## Finding a crystal with a wanted minimum direct gap among crystals that contain zinc

We want to find, among 8 crystals that contain zinc, one with a minimum direct gap of 2.079 eV give or take 0.070 eV. Each candidate is calculated in turn using Quantum ESPRESSO 7.5 with PBEsol. The table below lists the formation energy of each candidate, taken from earlier calculations.

```
candidate   structure  formation energy (eV/atom)
ZnCd2S3          P3m1                     −0.6654
Mg2ZnCdS4        P4mm                     −0.9955
NaZnBO3          C2/c                     −1.9405
MgZnCdTe3      P6_3mc                     −0.5040
Zn4TeSeS2        Pmm2                     −0.6371
Mg5Zn2O7         Immm                     −2.3839
Zn3Pb2SeS4       Imm2                     −0.5368
Zn5PbSe4S2         Cm                     −0.5916
```

In earlier results for crystals that contain zinc, the minimum direct gap was mostly smaller where the formation energy was higher. We use that to pick the next candidate.

To begin, we calculate Zn3Pb2SeS4 and obtain 1.155 eV.

The result is below the target. Next is Mg2ZnCdS4, whose formation energy is lower at −0.9955 eV/atom, and it comes out at 1.342 eV.

That is too low, so we move to a crystal with a lower formation energy: NaZnBO3, at −1.9405 eV/atom. It gives 2.995 eV.

The search ends here without a match. Based on the results so far and the rule that guided the search, the wanted crystal should have a formation energy between −1.9405 eV/atom and −0.9955 eV/atom, but none of the untried candidates falls in that range. The closest result came from Mg2ZnCdS4, at 1.342 eV.